Matching a required electron affinity within films with (010) faces

The electron affinity is to be calculated, candidate by candidate, for 11 films with (010) faces until one matches 2.5 eV within 0.1 eV. All runs use PBEsol in the unnamed code. Previous calculations provide the following values of band gap for the candidates:

```
candidate          crystal structure    film  band gap (eV)
GaAlP2(010)                   Pmc2_1   6.7 Å           1.68
ScInN2(010)                     C2/m   6.5 Å           0.33
Ag2SiSe3(010)                 Cmc2_1  10.8 Å           0.96
AlGa4InAs2P4(010)                 Cm  17.8 Å           0.73
Li3Al2GaO6(010)                 C2/m  12.8 Å           3.49
Ag2S3(010)                      Fdd2  12.3 Å           1.31
Mg2Zn3Te5(010)                   R3m   8.7 Å           2.18
AlIn4Sb2P3(010)                   Cm   4.3 Å           1.47
CaZrS3(010)                     Pnma   7.4 Å           1.36
Cu2SiSe3(010)                     Cc  17.4 Å           0.27
MgSc2GeO6(010)                P2_1/c  10.6 Å           3.11
```

Guided by earlier results for films with (010) faces, in which the electron affinity is mostly smaller where the band gap is larger, the search proceeds accordingly.

The first candidate is Mg2Zn3Te5(010), with an electron affinity of 3.3 eV. This is too high, so a crystal with a larger band gap follows: Li3Al2GaO6(010), with 3.49 eV. It gives 2.5 eV. This is the crystal sought, and the search ends after two runs.